Tuning the mean nearest-neighbour distance of TiO2 (rutile) by share of O replaced by S

We determine the share of O replaced by S for which the mean nearest-neighbour distance of TiO2 (rutile) equals 2.086 Å within 0.020 Å, and we do so by running PBEsol calculations in SIESTA 5.4.2. Only the settings 0, 25, 50, 75 and 100 % are open to us for calculations.

The search starts at 25 %, where the result is 2.023 Å.

This is too low, and one run does not show which way to move, so we make a second run at 50 %. It gives 2.097 Å.

The search stops here, with two runs in total, because this value matches 2.086 Å closely enough.

If we interpolate between the runs, we find that exactly 2.086 Å lies at about 46.3 %.